This search looks for the share of Sb replaced by As that gives BSb (zinc blende) a transverse speed of sound of 5.05 km/s, within 0.06 km/s. All runs use LDA in CP2K. The available settings are 0, 25, 50, 75 and 100 %, and no others can be run.

Starting at 0 %, we get 3.85 km/s. The first run already used the setting at one end of the range, and the result came out too low. That leaves only the settings on one side, so the next run uses 25 %, which gives 4.05 km/s. The last step went the right way but not far enough, so we go further, to 50 %. It gives 4.30 km/s.

The step helped but did not get us there, so we push on to 75 %, which gives 4.61 km/s. Right direction, but still short of the target. We continue to 100 % and get 5.02 km/s. This falls inside the tolerance, so the search is finished.